We look for the biaxial strain in the (0001) plane that gives MoN (WC type) a minimum optical phonon frequency of 468 cm⁻¹, within 2 cm⁻¹. Each run is an r2SCAN calculation in VASP 6.6.1. You can run the calculation at 0, +0.8, +1.6 and +2.4 %, but at no other setting.

Run 1 is at +0.8 %. We get 484 cm⁻¹.

This is too high. One run does not show which way to go. So we make a second run at +1.6 %. It gives 469 cm⁻¹.

This is within the tolerance, so the search ends.